Here it is shown how the strain along the line at right angles to a shortest lattice vector under uniaxial stress can be found at which the band gap of GeSnBi4Te8 (single layer) equals 0.506 eV to within 0.008 eV. Each run is a calculation with PBE in VASP. It should be kept in mind that runs are possible at 0, +0.75, +1.5 and +3 % and at no other settings.

The first run is made at 0 %, and a value of 0.669 eV is obtained.

The first run was made at an end of the range, and the value obtained was too high. Only the settings on one side therefore remain, so +1.5 % is tried next. It gives 0.599 eV.

From the last two runs, a straight line gives about +3.49 % for the target. The closest available setting, +3 %, is chosen, and 0.510 eV is found.

The target is therefore met within the tolerance, and the search ends here after three runs.

The runs are collected in the following table in the order in which they were carried out.

| strain (%) | band gap (eV) |
|---|---|
| 0 | 0.669 |
| 1.5 | 0.599 |
| 3 | 0.510 |